Finding the pressure that gives In4SbAsP2 (P-4m2) the volume per atom we want

Which pressure gives In4SbAsP2 (P-4m2) a volume per atom of 25.78 Å³, to within 0.10 Å³? We find out by calculating with PBEsol in GPAW 26.7.0. The settings we can actually compute are 0, 2, 4, 6 and 8 GPa, and that is the full list.

We start at 0 GPa and get 28.07 Å³. Right now we are too high. Here the physics helps: pressure lowers the volume per atom. That points us to 2 GPa, which gives 27.18 Å³. A straight line through our last two results says about 5.1 GPa. We pick 6 GPa, the setting nearest to it, and get 25.75 Å³. We now hit 25.78 Å³ within the tolerance, which finishes the search after three runs.